# Finding the pressure at which ZrSi2GeO8 (C2/m) reaches a chosen change in volume per atom

The task in this exercise is to find the pressure that brings the change in volume per atom of ZrSi2GeO8 (C2/m) to −2.20 %, to within 0.10 %, using MS2 as implemented in VASP 6.6.1. Calculations are available only at the following settings: 2, 4, 6 and 8 GPa.

Starting at 8 GPa, the calculation yields −2.82 %. Our first choice was an extreme setting, and it produced a value that is too low. Only one side of the range is left to search. Running 6 GPa gives −2.16 %. With this result inside the tolerance, the search ends after two runs.